Adjustment of strain along [001] under uniaxial stress to reach the required mean nearest-neighbour distance of Ba2ZrTiO6 (P4/mmm)

The task is to determine the strain along [001] under uniaxial stress that brings the mean nearest-neighbour distance of Ba2ZrTiO6 (P4/mmm) to 2.1902 Å within 0.0007 Å. All runs use r2SCAN in VASP 6.6.1. Runs are available only at the following settings: -2, -1, 0, +1 and +2 %.

The first run, at 0 %, gives 2.1874 Å. Status: too low. Because stretching a crystal usually moves its atoms apart, the search moves to +2 %, which yields 2.1921 Å. Drawing a straight line through the last two points puts the target near +1.2 %. The run at +1 %, the closest available setting, gives 2.1899 Å. The result meets the target of 2.1902 Å within tolerance. The search ends after three runs.